For InSe (Pnnm), the thickness of a film with (010) faces is adjusted until the calculated surface energy lies within 0.008 J/m² of 0.434 J/m². All runs use PBEsol in the unnamed plane-wave code. Only the settings 5.5, 11.1, 16.6 and 22.1 Å can be computed.

Run 1: at 16.6 Å, result 0.593 J/m².

Too high. With one point the direction is undetermined, so the next run is at 5.5 Å: 0.429 J/m².

The tolerance is met, and no further runs are needed. The search took two runs.